Finding a crystal with a given mean nearest-neighbour distance among crystals that contain germanium

Target mean nearest-neighbour distance 2.35 Å, tolerance 0.04 Å, among 10 crystals that contain germanium. Calculations one candidate at a time, PET-OMat-S in UPET. Each candidate's mean atomic mass is already available:

| candidate | structure | mean atomic mass (u) |
|---|---|---|
| Pt6Si3Ge | C2/m | 133 |
| Pd2SiGe | P2_1/m | 78 |
| ZnGeN2 | Pna2_1 | 42 |
| Ti2V2Si3Ge | Pmmm | 44 |
| Si4GeSn2C5 | Pm | 40 |
| GeSn2S3 | P-3m1 | 68 |
| Si3Ge2Sn3C4 | Cm | 53 |
| Ge2Sn3Pb9 | R3m | 169 |
| Ni2Ru2SiGe | P4mm | 70 |
| Ge2N2O | Cmc2_1 | 38 |

Earlier results for crystals that contain germanium show that a higher mean atomic mass mostly goes with a larger mean nearest-neighbour distance. This guides the choice of the next candidate.

The first candidate, Ge2N2O, gives 1.80 Å.

Being below the target, this result points to a crystal with a higher mean atomic mass. Ni2Ru2SiGe, whose mean atomic mass is 70 u, gives 2.37 Å.

This crystal is the one sought. Search complete.